The target is a mean nearest-neighbour distance of 2.649 Å for Si (I4/mmm), with a tolerance of 0.030 Å. The share of Si replaced by Sn is varied between runs, each calculated with PBEsol in CP2K 2026.2. At settings other than 0, 25, 50, 75 and 100 %, no runs could be done.

The search begins at 25 %, where the result is 2.428 Å. As the value is too low and its dependence on the setting is not yet known, a second calculation is performed at 0 %. It yields 2.350 Å. Drawing a straight line through the two most recent results gives an estimate of about 96 %. At the nearest available setting, 100 %, the value is 2.878 Å. By a linear estimate based on the last two runs, the target lies at about 57 %. The next run is therefore at 50 %, with the result 2.500 Å. A straight line through the last two runs reaches the target at about 70 %. The nearest available setting is 75 %, which gives 2.661 Å. This result is close enough to the target of 2.649 Å, so the search stops here, after five runs in total.